One at a time, 11 crystals of space group Fm-3m are calculated with LDA (VWN) in FLEUR until one reaches a degree of spin polarisation near the Fermi level of 99.7 %, within 3.0 %. The geometries used here were relaxed with PBEsol in an earlier step. The mean atomic mass is already known for every candidate:

| candidate | mean atomic mass (u) |
|---|---|
| Mn3Si | 48.2 |
| Sr2FeWSe6 | 88.9 |
| Ba2TiRuO6 | 52.0 |
| Sr2FeMoSe6 | 80.1 |
| FeNi6Pt | 75.4 |
| Ba2RuSnO6 | 59.0 |
| BaSrRu2O6 | 52.3 |
| Cs2TiInH6 | 43.5 |
| AlFe3 | 48.6 |
| Ru3Si | 82.8 |
| Fe3Si | 48.9 |

In earlier results for crystals of space group Fm-3m, those with a higher mean atomic mass mostly have a lower degree of spin polarisation near the Fermi level. The choice of candidate follows this trend.

First calculated is BaSrRu2O6: 7.2 %. The value falls short of the target, which points to a lower mean atomic mass. Cs2TiInH6, with 43.5 u, gives 99.7 %. The search ends here. This crystal meets the target of 99.7 %.